Calculations with PBEsol in VASP 6.6.1 are used to find at which biaxial strain in the (001) plane the density of ZrTa6C7 (C2/m) comes to 13.101 g/cm³, within 0.030 g/cm³. Calculations can be done at 0, +1, +2 and +3 % only.

A first calculation at 0 % yields 13.380 g/cm³.
So far the value is too high. We know that stretching a crystal usually lowers its density. The search therefore moves to +2 % and obtains 13.025 g/cm³.
Between 0 % and +2 % the result crosses the target. At +1 % it is 13.200 g/cm³.
No available setting meets the target. The results for the neighbouring settings +1 % and +2 % bracket 13.101 g/cm³, but both lie outside the tolerance. +2 % comes closest, at 13.025 g/cm³. Between the two, a straight line gives about +1.6 %.